The aim is to find the biaxial strain in the (0001) plane that brings the mean nearest-neighbour distance of ZnS (P3m1) to 2.307 Å, to within 0.002 Å. Each run is a calculation with PBEsol in VASP. Calculations are available only at -3, -2, -1 and 0 %.

A first run at 0 % yields 2.320 Å. So far the value is too high. It is known that stretching a crystal usually moves its atoms apart, and this points to -1 % as the next setting. The calculation there gives 2.308 Å. The target is reached within the tolerance, and the search finishes here.